The goal is a density of states near the Fermi level of 1.056 states/eV per atom, with a tolerance of 0.030 states/eV per atom, among 9 crystals that contain ruthenium. We work through them one by one with MS2 calculations in VASP 6.6.1. Just so it's clear, the relaxation of the structures was done earlier, with PBEsol. The mean atomic mass of every candidate is known in advance, so here it is.

<table>
<tr><th>candidate</th><th>structure</th><th>mean atomic mass (u)</th></tr>
<tr><td>La2AlRuO6</td><td>I4/m</td><td>50.2</td></tr>
<tr><td>ZrNb2RuSi4</td><td>Pm</td><td>61.3</td></tr>
<tr><td>CuRu</td><td>R-3m</td><td>82.3</td></tr>
<tr><td>Co3Ni2Ru</td><td>Pmmm</td><td>65.9</td></tr>
<tr><td>FeRu</td><td>CsCl type</td><td>78.5</td></tr>
<tr><td>ZnRuP2</td><td>R3m</td><td>57.1</td></tr>
<tr><td>AlRuSb2O6</td><td>C2/m</td><td>46.8</td></tr>
<tr><td>CoNiRuSi6</td><td>Imm2</td><td>43.0</td></tr>
<tr><td>FeRu</td><td>P4/nmm</td><td>78.5</td></tr>
</table>

So for crystals that contain ruthenium, the earlier results suggest a rule: when the mean atomic mass is higher, the density of states near the Fermi level is mostly higher too. We use that to pick candidates.

So we try CoNiRuSi6 first, and the density of states near the Fermi level is 0.321 states/eV per atom. Since that's too low, we look for a higher mean atomic mass. For FeRu (CsCl type) the mean atomic mass is 78.5 u, and the result is 0.983 states/eV per atom. The value is below the target, so we move to CuRu, with its higher mean atomic mass of 82.3 u. It gives 1.063 states/eV per atom. That is within the tolerance, so this crystal is the one we were looking for, found after three runs.